Calculations with PBE in VASP 6.6.1 are used to identify which of 11 crystals of space group P-3m1 reaches a refractive index of 2.72, within 0.04. The candidates are treated one at a time.

The following table gives the minimum direct gap for every candidate, taken from earlier calculations.

```
candidate   minimum direct gap (eV)
Y2SO2                         3.352
SrMg2As2                      1.470
Rb3BrCl2                      4.546
Ag2PtF6                       2.086
CsAu3O2                       1.998
CsAg3O2                       1.476
Ce2ZrO6                       1.743
Ba3Nb2ZnO9                    3.093
CsCu3O2                       1.470
K2NaCl3                       4.953
Na3ICl2                       2.961
```

For crystals of space group P-3m1, earlier work suggests a general tendency: where the minimum direct gap is larger, the refractive index is mostly lower. The search makes use of this.

1. The first candidate is Na3ICl2, whose refractive index comes out as 1.68.
2. Too low, then. Moving to a smaller minimum direct gap leads to SrMg2As2 (1.470 eV), for which the calculation returns 2.98.
3. Linear estimation gives a minimum direct gap of about 1.768 eV for the target. Among the candidates left, Ce2ZrO6 lies nearest at 1.743 eV, and its result is 2.71.

With this value close to 2.72, the search has found its crystal after three runs.